Finding the pressure that gives FeW (Cmmm) a chosen mean nearest-neighbour distance

PBEsol calculations in Quantum ESPRESSO are used to find the pressure at which the mean nearest-neighbour distance of FeW (Cmmm) equals 2.54 Å to within 0.01 Å. Runs are available at 0, 5, 10 and 15 GPa and at no other settings.

The search opens with a run at 0 GPa, which gives 2.57 Å. The value obtained so far is too high. Since pressure usually brings the atoms closer together, the next run uses 5 GPa, which gives 2.56 Å. Drawing a straight line through the last two points puts the target near 15.0 GPa. We run the closest available setting, 15 GPa, and obtain 2.52 Å. At 10 GPa, the available setting closest to the linear estimate of 10.0 GPa from the last two runs, the result is 2.54 Å. The result is close enough to the target of 2.54 Å, and no further runs are needed.